Which of 13 crystals of three elements has a shear modulus of 120 GPa, within 5 GPa? This is found by calculations with MACE-MPA-0 in MACE, one candidate at a time.

Values of volume per atom from earlier calculations are available for all candidates. They are shown here.

| candidate | structure | volume per atom (Å³) |
|---|---|---|
| Hf2WC3 | I4/mmm | 11.7 |
| Cd3Hg2Te5 | R3m | 36.9 |
| MgSb2O6 | P-42_1m | 12.0 |
| Tl3BrCl2 | P-6m2 | 36.5 |
| Cu4SnAs | P4mm | 15.4 |
| Tl2ICl | P4/mmm | 41.1 |
| ZrIn2N3 | Immm | 13.2 |
| Hf2V3N5 | R-3m | 9.9 |
| NbVNi6 | C2/m | 12.0 |
| Mg4Te3Se | P-4m2 | 32.3 |
| CuAgO4 | Imma | 14.3 |
| Al8AsP7 | R3 | 19.6 |
| CaTaFe4 | F-43m | 14.6 |

The choice is guided by earlier results for crystals of three elements. In these, a larger volume per atom mostly went with a lower shear modulus.

For Cu4SnAs, taken first, a shear modulus of 23 GPa is found. This is too low. So a crystal with a smaller volume per atom is taken next: Hf2V3N5, with 9.9 Å³. It gives 119 GPa. With this crystal, the search is complete after two runs.